At which strain along [010] under uniaxial stress does the volume per atom of LuTaO4 (P2/c) reach 11.997 Å³, within 0.006 Å³? Calculations with r2SCAN in VASP answer this. Calculations are available only at the following settings: 0, +0.5, +1 and +1.5 %.

We start at 0 % and obtain 11.958 Å³.

The value so far is too low. Since stretching a crystal usually gives it more volume, the next run moves to +1 %, which gives 12.035 Å³.

Drawing a straight line through the last two results puts the target near +0.51 %. At the nearest setting, +0.5 %, the result is 11.995 Å³.

That falls within the tolerance, which ends the search. It took three runs in total.